Search of crystals of space group P3m1 that contain oxygen for a set value of band gap

Which of 10 crystals of space group P3m1 that contain oxygen has a band gap of 1.0 eV, within 0.1 eV? To answer this, the band gap is calculated for one candidate at a time with LDA in SIESTA 5.4.2. Before these calculations, the crystal structures were relaxed with rev-vdW-DF2.

Known values of mean atomic mass for the candidates are as follows.

| candidate | mean atomic mass (u) |
|---|---|
| ZnCd2SnO5 | 54.32 |
| MgHfGe2O5 | 47.56 |
| ZnCu2SnO5 | 43.46 |
| ZrSO | 46.43 |
| HfZnGe2O5 | 52.12 |
| ZrPbCO | 81.61 |
| SiPbCO | 65.82 |
| Mg2ZnSnO5 | 34.74 |
| ZnSnPb2O5 | 75.39 |
| HfPbCO | 103.42 |

In earlier results for crystals of space group P3m1 that contain oxygen, a smaller band gap was mostly found where the mean atomic mass was higher. This relation, limited to crystals of space group P3m1 that contain oxygen, is used to select candidates. The first calculation, for MgHfGe2O5, yields 0.8 eV. This is too low, so the next candidate has a lower mean atomic mass: Mg2ZnSnO5, with 34.74 u. It gives 1.0 eV. Being within the tolerance, this crystal satisfies the search, and no further candidates are examined.